A search of films with (100) faces that contain tin for a prescribed ionisation energy

Calculations with PBEsol in VASP are made, one candidate after another, to find which of 11 films with (100) faces that contain tin reaches an ionisation energy of 4.8 eV within 0.1 eV.

Listed below is the band gap of each candidate, as found in earlier calculations.

| candidate | crystal structure | film | band gap (eV) |
|---|---|---|---|
| Mg9Zn4Sn2O15(100) | – | 13 Å, Sn at the surface | 0.682 |
| SnPb4Se5(100) | I4/mmm | 8.6 Å | 0.727 |
| SnPb3Te2Se2(100) | C2/m | 21.6 Å | 0.206 |
| HfSnO4(100) | Cmmm | 13.5 Å | 1.447 |
| GeSn4Te5(100) | I4 | 14.7 Å | 0.436 |
| SnO2(100) | P4_2/mnm | 4.8 Å | 1.805 |
| GeSnO4(100) | Pmn2_1 | 7.7 Å | 0.484 |
| SiGe2Sn(100) | Pmn2_1 | 8.2 Å, H-capped | 1.062 |
| Zn2GeSnAs4(100) | I-4 | 14.4 Å | 0.430 |
| SiSn(100) | Pmma | 4.2 Å, H-capped | 0.272 |
| Si2Sn(100) | I-4m2 | 4.1 Å, H-capped | 1.296 |

Earlier results for films with (100) faces that contain tin show that those with a larger band gap mostly have a higher ionisation energy. This guides the choice of candidates.

The first candidate is SnPb4Se5(100), for which the ionisation energy comes out as 4.5 eV. A larger band gap is called for, as the last value was too low. For SiGe2Sn(100), with a band gap of 1.062 eV, the calculation gives 4.5 eV. The value lies below the target. The search therefore turns to Si2Sn(100), whose band gap of 1.296 eV is larger, and obtains 4.8 eV. This crystal therefore meets the requirement, and the search ends.